## A wanted density among crystals of space group C2/m that contain sulfur

Target: a density of 5.403 g/cm³, within 0.100 g/cm³. Candidates: 10 crystals of space group C2/m that contain sulfur. I calculate them one by one with MACE-MPA-0+D3(BJ), in MACE 0.3.16. I already have the mean atomic mass for each candidate. It is listed here:

| candidate | mean atomic mass (u) |
|---|---|
| AlGaS3 | 39 |
| ZrSn2S6 | 58 |
| PtSn2S6 | 69 |
| WSeS | 98 |
| Hf2PtS6 | 83 |
| Bi2Sb2Te5S | 133 |
| Ga2Se2S3 | 56 |
| SnSeS | 77 |
| ZrSeS | 67 |
| PtSnS4 | 74 |

Previous results for crystals of space group C2/m that contain sulfur link mean atomic mass and density. Those with a higher mean atomic mass mostly have a higher density, and I choose on that basis. I begin with PtSnS4 and get a density of 5.952 g/cm³. Too high. Moving to a lower mean atomic mass, the next choice is ZrSeS (67 u), which yields 4.783 g/cm³. A straight line through the last two results puts the target at a mean atomic mass of about 71 u. Of those left, PtSn2S6 comes nearest, at 69 u. It gives 5.478 g/cm³. That matches 5.403 g/cm³, so the search ends here.